## Step by step: screening crystals that contain palladium for their mean nearest-neighbour distance

We want to find, among 12 crystals that contain palladium, a crystal with a mean nearest-neighbour distance of 2.3662 Å, allowing 0.0200 Å either way. The mean nearest-neighbour distance is calculated for one candidate after another with PBE in VASP 6.6.1. The table below gives the mean atomic mass of each candidate, which we know beforehand.

```
candidate    structure  mean atomic mass (u)
CoPd3Te2S2        P3m1                 87.19
Pd4SeS7             R3                 60.76
Ni3PdSi8          Cmmm                 42.26
In2Cu3PdSn2         Pm                 95.51
Ni2PdSn          F-43m                 85.63
PdPt3SiGe         Pmma                132.06
Au5Pd3            P4mm                163.01
PdRh              Pmmn                104.66
Zn2AuPd        Heusler                108.54
Ga2Pd3Pt3         Fmmm                130.49
Ti3CoPd2Ge3       Amm2                 70.36
Ti2PdPtGe4          Pm                 85.97
```

When we look at earlier results for crystals that contain palladium, a higher mean atomic mass tends to go with a larger mean nearest-neighbour distance. That gives us a sensible way to choose.

1. To begin, we take Ti3CoPd2Ge3, which gives 2.4955 Å.
2. We are above the target, so we go to Ni3PdSi8, whose mean atomic mass of 42.26 u is lower. This gives 2.3720 Å.

We are now close enough to the target of 2.3662 Å, and this crystal is the one we wanted.